### Searching crystals that contain titanium for a wanted density

There are 11 crystals that contain titanium to choose from. We look for one with a density of 2.37 g/cm³, within 0.20 g/cm³. The density is calculated with PBE+U in VASP 6.6.1, one candidate at a time. The following table gives the known mean atomic mass of every candidate.

```
candidate            mean atomic mass (u)
BaTiAl2O6 (R32)                     33.52
TiMnO3 (R-3)                        30.16
ZrTi2Si3O12 (P1)                    25.73
CaTi2PbO6 (Amm2)                    43.90
Ti2Ge3SnO9 (P4/mmm)                 38.42
Hf3TiO8 (Pm-3m)                     59.28
Zr2TiSiO8 (I-4m2)                   32.20
Sr2TiTaO6 (P4/mmm)                  50.01
Ti2GeO6 (C222)                      29.37
SrTiO3 (P4mm)                       36.70
ZrTiPb2O6 (P4/mmm)                  64.95
```

For crystals that contain titanium, earlier results link two properties. A higher mean atomic mass mostly comes with a higher density. We pick candidates with this in mind.

We begin with SrTiO3, which gives 4.90 g/cm³. The result is above the target. The next candidate should have a lower mean atomic mass. We take ZrTi2Si3O12, whose mean atomic mass is 25.73 u. It gives 2.48 g/cm³. The value agrees with 2.37 g/cm³ within the tolerance. So this crystal is the one we wanted.